Among 10 crystals of three elements, the search is for a crystal with a band gap of 4.7 eV, within 0.1 eV, and the candidates are taken one by one and calculated with evGW@r2SCAN using VASP. The calculations start from crystal structures that had already been relaxed with HSE06. For all candidates the mean atomic mass is known in advance, as the following table shows.

\begin{tabular}{lrr}
\hline
candidate & structure & mean atomic mass (u) \\
\hline
CsPbI3 & Cmcm & 144 \\
Li3NbO4 & I-43m & 22 \\
PbTiO3 & P4mm & 61 \\
Si5SnN8 & Pm & 27 \\
Mg3ZnSe4 & P-43m & 57 \\
NaNbO3 & cubic perovskite & 33 \\
Mg4TeS3 & Cm & 40 \\
MgGeO3 & Cmcm & 29 \\
Ga2SbP & P-4m2 & 73 \\
Sr3MgO4 & Pm-3m & 44 \\
\hline
\end{tabular}

Among crystals of three elements, a higher mean atomic mass has mostly gone together with a smaller band gap in earlier results, which provides a guide for the search.

Starting with Li3NbO4, the calculation gives a band gap of 7.0 eV.

Since this is too high, a crystal with a higher mean atomic mass is taken next: PbTiO3, with a mean atomic mass of 61 u, which gives 4.5 eV.

From a straight line through the last two results, the target should correspond to a mean atomic mass of roughly 58 u, and the nearest remaining candidate, Mg3ZnSe4 with 57 u, gives 4.2 eV.

The result for Mg3ZnSe4 moved away from the target, contrary to the rule of thumb, which shows that the mean atomic mass is not all that counts. The search nevertheless continues. With the value too low, the next choice is Sr3MgO4, which has a lower mean atomic mass of 44 u and gives 4.7 eV.

This crystal thus meets the target of 4.7 eV, which concludes the search.